The task is to set the biaxial strain in the (001) plane so that the band gap of Hf5GeN8 (I-4) is 1.83 eV, give or take 0.01 eV. We use PBE calculations in Quantum ESPRESSO. Only the following settings are possible for the runs: -2, -1, 0, +1 and +2 %.

At 0 %, the first run gives 1.81 eV. That is too low. To find out which way to go, we make a second run at +1 %. The result is 1.86 eV. Between 0 % and +1 % there is no other setting. The target of 1.83 eV lies between their results, but neither is within the tolerance. The closest is 0 %, with 1.81 eV. A linear estimate gives about +0.4 %.